We are looking for a crystal with a net spin moment per atom of 1.13 μB, within 0.06 μB, among 10 crystals of four elements. The net spin moment per atom of each candidate is calculated with PBEsol in Quantum ESPRESSO 7.5, one by one. The density of states near the Fermi level of every candidate is known from previous calculations. Here they are:

\begin{tabular}{lrr}
\hline
candidate & structure & DOS within 0.2 eV of the Fermi level (states/eV per atom) \\
\hline
Fe3Co3Pb2C2 & Pmmm & 1.058 \\
TiTaN2O & Fmmm & 0.485 \\
Ba2LaIrO6 & R-3 & 0.352 \\
Fe4Co2NiPd & P4mm & 0.921 \\
AlFe3Ni3Sb & Amm2 & 0.800 \\
MnNiPdPt & Pmmm & 0.933 \\
MnCoPt2B2 & Cm & 0.723 \\
Fe3CoCuPd & Amm2 & 0.657 \\
Y2Ti2S3O3 & P-4m2 & 0.555 \\
BaSc2FeO6 & R-3 & 0.551 \\
\hline
\end{tabular}

Earlier results for crystals of four elements offer a useful guide: those with a higher density of states near the Fermi level mostly have a larger net spin moment per atom as well. TiTaN2O goes first, and its net spin moment per atom comes out at 0.18 μB. That falls short of the target, which points to a higher density of states near the Fermi level. The choice is AlFe3Ni3Sb, with a density of states near the Fermi level of 0.800 states/eV per atom, and it comes out at 0.82 μB. On a straight line through the last two results, the target falls at a density of states near the Fermi level of about 0.953 states/eV per atom. So we try MnNiPdPt, the closest one left at 0.933 states/eV per atom, and get 1.15 μB. So this is the crystal we set out to find, and it took three runs to get there.